Aim: a crystal among 12 crystals of two elements with an elastic constant C33 of 475.02 GPa, within 20.00 GPa. Method: PET-OMAD-S+D3(BJ) in UPET 0.3.1, one candidate at a time. The table below lists the volume per atom of each candidate, taken from earlier calculations.

| candidate | structure | volume per atom (Å³) |
|---|---|---|
| ZrO2 | P4_2/nmc | 10.861 |
| GeO2 | P4_2/mnm | 9.301 |
| InSb | wurtzite | 33.343 |
| Sb2S3 | R-3m | 22.322 |
| CdSe | wurtzite | 27.264 |
| InN | wurtzite | 15.228 |
| AlAs | wurtzite | 22.249 |
| AlN | wurtzite | 10.278 |
| GeO2 | rutile | 9.299 |
| CdS | wurtzite | 24.041 |
| Sn3N4 | P6_3/m | 16.300 |
| Sb2Se3 | R-3m | 24.823 |

Earlier results for crystals of two elements show that those with a larger volume per atom mostly have a lower elastic constant C33. I use this to guide the choice of the next candidate.

For the first candidate, InSb, the result is 77.15 GPa.

Since the result falls short of the target, I choose Sn3N4, with a smaller volume per atom of 16.300 Å³. It yields 253.44 GPa.

With the result below the target, I go to a smaller volume per atom and calculate GeO2 (P4_2/mnm) (9.301 Å³). It gives 541.16 GPa.

From a straight line through the previous two points, I expect the target at a volume per atom of roughly 10.910 Å³. I calculate ZrO2 (10.861 Å³), the nearest one left, and obtain 321.98 GPa.

The last value is too low. I continue with AlN, whose volume per atom of 10.278 Å³ is smaller, and get 370.43 GPa.

After five runs I end the search here. By the results so far and the rule I followed, the volume per atom of the wanted crystal should lie between 9.301 Å³ and 10.278 Å³. None of the remaining candidates has a value in that range. The nearest I came was 541.16 GPa, for GeO2 (P4_2/mnm).